Here's a search for the biaxial strain in the (001) plane at which Si3Ge2PbC2 (Cm) has a density of 5.38 g/cm³ (tolerance 0.01 g/cm³). All runs are PBEsol, done in GPAW 26.7.0. For reference, the setup only allows runs at -0.5, 0, +0.5 and +1 %.

The first run, at 0 %, gives 5.35 g/cm³.

The current value is too low, and stretching a crystal usually lowers its density. That makes -0.5 % the sensible next step. It gave 5.39 g/cm³.

That sits within the tolerance of the target, so no further runs are needed. Total: two runs.

For exactly 5.38 g/cm³, interpolation between runs gives a setting of about -0.375 %.